**Which of the crystals of space group P-4m2 has the required band gap**

We look among 9 crystals of space group P-4m2 for one with a band gap of 3.1 eV, to within 0.1 eV. Each candidate is calculated separately with mBJ in VASP. Structural relaxation was done separately, with PBEsol, ahead of the calculations reported here. The table below gives the known mean atomic mass of each candidate.

```
candidate	mean atomic mass (u)
GaInSb2	107.0
Cd4Te3Se	113.9
MgZnO2	30.4
NbAlO4	30.6
AlBSb2	70.3
MgCdO2	42.2
CdHgS2	94.3
MgHgO2	64.2
Al2AsP	40.0
```

We rely on a trend seen earlier for crystals of space group P-4m2: where the mean atomic mass is higher, the band gap is mostly smaller. This helps decide which candidate comes next.

The first candidate is MgHgO2, and its band gap comes out at 1.3 eV. To bring the value up toward the target, we try a lower mean atomic mass. MgZnO2, at 30.4 u, gives 3.8 eV. According to a straight line through the two most recent results, the target corresponds to a mean atomic mass of about 39.9 u. The candidate closest to this value is Al2AsP, with 40.0 u, and it produces 2.0 eV. A straight line through the last two results suggests a mean atomic mass near 34.1 u. NbAlO4, at 30.6 u, is the nearest remaining candidate and yields 3.0 eV. This crystal falls within the tolerance of the target, so the search ends with it.